Let's find, for YRu3Si2 (P6/mmm), the biaxial strain in the (10-10) plane at which the in-plane stress is −5.213 GPa, allowing 0.700 GPa either way. The calculations are done with PBEsol in VASP. Before guessing, remember that the setting can only be -2, -1, +1 and +2 %, because those are the runs we are able to do.

Starting with +1 %, the result is 3.126 GPa. We are too high at this point. The physics helps here: more stretching needs more tensile stress. So we move to −1 %, and that gives −3.380 GPa. Drawing a straight line through these two points, the target falls at roughly −1.6 %. We go to −2 %, the closest setting we can use, and get −7.090 GPa. Between −2 % and −1 % the result crosses −5.213 GPa, but those are neighbouring settings and neither lands within the tolerance. We stop here. The best we have is −1 %, giving −3.380 GPa, and a linear estimate puts the crossing at about −1.5 %.